Adjusting the minimum optical phonon frequency of ZrTiN2 (P-6m2) by biaxial strain in the (0001) plane

The aim is to find the biaxial strain in the (0001) plane at which the minimum optical phonon frequency of ZrTiN2 (P-6m2) reaches 191.36 cm⁻¹, within 0.90 cm⁻¹. This is determined by calculations with PET-OMAD-S in UPET 0.3.1. The set of admissible settings is restricted to -1.5, -0.75, 0, +0.75 and +1.5 %.

A first calculation is carried out at -1.5 %. It gives 209.46 cm⁻¹. At the extreme setting used first, the computed value is too high. The remaining settings lie on a single side, and -0.75 % is taken next. It gives 205.28 cm⁻¹.

A linear estimate based on the last two results places the target near +1.75 %. The run is made at the closest available setting, +1.5 %, and yields 191.10 cm⁻¹. This value agrees with the target of 191.36 cm⁻¹ within the tolerance, so no further run is required.